This entry looks for a density of 6.72 g/cm³, to within 0.06 g/cm³, among 9 crystals that contain tungsten, calculating one candidate at a time with PET-OMat-S+D3(BJ) in UPET. Already available for every candidate is the mean atomic mass, listed here.

```
candidate  structure  mean atomic mass (u)
WMoS4           Pmmn                  68.0
WMoTe2Se2     Pmn2_1                 115.5
WMoSeS3           Cm                  75.8
WMoSe2S2       P-6m2                  83.6
W2Mo2SeS7         Cm                  71.9
WMo3Se5S3       P3m1                  80.2
WS2         P6_3/mmc                  82.7
Sr2NiWO6       Fm-3m                  51.4
W2SeS3          Pmm2                  90.5
```

Within crystals that contain tungsten, earlier results mostly pair a higher mean atomic mass with a higher density. The selection follows this. WMoTe2Se2 is calculated first and gives 8.35 g/cm³. Above target, so the next pick is WMoSeS3, whose mean atomic mass, 75.8 u, is lower. Result: 6.93 g/cm³. The linear estimate from the last two results is a mean atomic mass of about 69.9 u. Of the crystals left, WMoS4, at 68.0 u, is nearest, and it gives 6.43 g/cm³. A linear estimate from the last two results places the target near a mean atomic mass of 72.5 u. The closest remaining candidate is W2Mo2SeS7 (71.9 u), which gives 6.69 g/cm³. Close enough to 6.72 g/cm³. This crystal is the one, found after four runs.